The aim is to determine at which pressure the change in volume per atom of CdPbTeSe (R3m) reaches -2.7 %, within 0.3 %. This is addressed with calculations at the PBEsol level in GPAW. Calculations are available only at 1.5, 3, 4.5 and 6 GPa.

A first calculation at 4.5 GPa yields -6.6 %. The value is lower than the target. To establish which way to proceed, a second calculation is performed at 1.5 GPa, which yields -2.5 %.

This is within the tolerance of the target, and the search ends here. Interpolated between the calculated points, exactly -2.7 % would be attained at about 1.65 GPa.